Finding the strain along [001] under uniaxial stress that gives SrSnO3 (cubic perovskite) a chosen transverse strain

We want to find the strain along [001] under uniaxial stress at which SrSnO3 (cubic perovskite) has a transverse strain of -0.389 %, within 0.040 %. To find it, we use calculations with PBE, carried out in VASP. Calculations are available only at the following settings: -2, -1, +1 and +2 %.

The search begins at -1 %, where the result is 0.219 %. The value so far is too high. Since a crystal that is stretched in one direction usually shrinks across it, the next setting should lie on the side this indicates, so we try +2 %. It gives -0.413 %. The search therefore ends after two runs, since the result is within the tolerance. An interpolation between the runs places a value of exactly -0.389 % at roughly +1.89 %.